### A target mean nearest-neighbour distance among crystals of space group Pm

Which of 10 crystals of space group Pm has a mean nearest-neighbour distance of 2.5918 Å, within 0.0200 Å? The mean nearest-neighbour distance is calculated with SevenNet-0 in SevenNet, one candidate at a time.

The known mean atomic masses of the candidates are listed below.

```
candidate    mean atomic mass (u)
ZrHf2Ta3Sb2                154.32
ScGa2BN4                    31.41
NiPd2PtGe4                  94.64
Zr2TiWSi4                   65.81
ZrTi2NiSi4                  44.75
ZrTiNb2Si4                  54.66
Ta3AgW4                    173.26
Co2Pt2Si3Ge                 83.11
HfCo2Si4Ge                  60.17
Cd4Hg4SeS7                  97.21
```

Earlier results for crystals of space group Pm show that those with a higher mean atomic mass mostly have a larger mean nearest-neighbour distance, and this guides the choice. The search starts with NiPd2PtGe4, which gives 2.4749 Å. The result is too low. Next is Cd4Hg4SeS7, whose mean atomic mass is higher at 97.21 u, and it gives 2.5916 Å. Its result matches the target of 2.5918 Å within the tolerance, and the search stops after two runs.